Among 11 crystals of space group P6_3mc, we look for one with a band gap of 7.2 eV, within 0.1 eV. The band gap is calculated for one candidate at a time with r2SCAN+rVV10 in the unnamed code. To guide the choice, the table below gives the mean atomic mass of each candidate, which is known in advance.

| candidate | mean atomic mass (u) |
|---|---|
| MgS | 28 |
| CdF2 | 50 |
| LiBH4 | 4 |
| CdS | 72 |
| PbI2 | 154 |
| CdBr2 | 91 |
| NaH | 12 |
| MgSe | 52 |
| SnO2 | 50 |
| HfO2 | 70 |
| LaN | 76 |

Earlier results for crystals of space group P6_3mc show that those with a higher mean atomic mass mostly have a smaller band gap. This trend guides the choice among the candidates.

Starting with CdS, we find a band gap of 1.6 eV. The result is below the target. Turning to a crystal with a lower mean atomic mass, we pick LiBH4 (4 u) and get 7.2 eV. That result lies within the tolerance, which makes this crystal the one being sought. The search ends after two runs.